Finding the strain along [0001] under uniaxial stress that gives NbC (WC type) its wanted transverse strain

For NbC (WC type), we search for the strain along [0001] under uniaxial stress that brings the transverse strain to -0.17 %, within 0.03 %. Each run uses PBEsol in VASP. The available runs use -1.6, -0.8, +0.8 and +1.6 %, and nothing lies in between.

Starting at +1.6 %, we find -0.33 %. The current result is too low. Since a crystal that is stretched in one direction usually shrinks across it, the next run moves to -0.8 %, which gives 0.17 %.

The last two runs, joined by a straight line, point to about +0.83 %. At +0.8 %, the nearest available setting, we find -0.17 %. That is close enough to the target of -0.17 %, and the search ends here.